For TiSnO3 (Amm2), I need the pressure that brings the density to 5.89 g/cm³, within 0.02 g/cm³. The runs use r2SCAN in VASP. I can only run the calculation at 0, 2.5, 5 and 10 GPa.

I start at 0 GPa. It gives 5.63 g/cm³.
Current result: too low. Because pressure raises the density, the next setting is 5 GPa. It gives 5.88 g/cm³.
This is close enough to 5.89 g/cm³. The search ends after two runs.